At what biaxial strain in the (0001) plane does the maximum zone-centre phonon frequency without LO shift of LiC6 (P6/mmm) reach 1310.99 cm⁻¹, within 20.00 cm⁻¹? Calculations with PBEsol in VASP answer the question. The calculations could be run only at -3, -1.5, 0, +1.5 and +3 %.

The first run, at 0 %, gives 1423.08 cm⁻¹.

That is too high. A single run does not show which way to go, so a second run follows at +1.5 %. It gives 1324.92 cm⁻¹. The value falls within the tolerance. With two runs, the search is complete.